# Determination of the pressure that yields a prescribed lattice parameter a in K2Se (antifluorite)

The pressure at which the lattice parameter a of K2Se (antifluorite) reaches 7.471 Å, within 0.020 Å, is sought here by calculations with PBEsol in Quantum ESPRESSO. The settings considered here are restricted to 0, 1, 2 and 4 GPa.

Starting at 0 GPa, the calculation gives 7.585 Å. It is known that pressure usually shortens the lattice parameters. With the current value too high, the calculation was therefore repeated at 2 GPa, which yielded 7.358 Å. A linear estimate from the last two runs places the target near 1.0 GPa. The closest setting available is 1 GPa, and it yields 7.459 Å. With this value, the target of 7.471 Å is met within the tolerance, so the search was ended after three runs.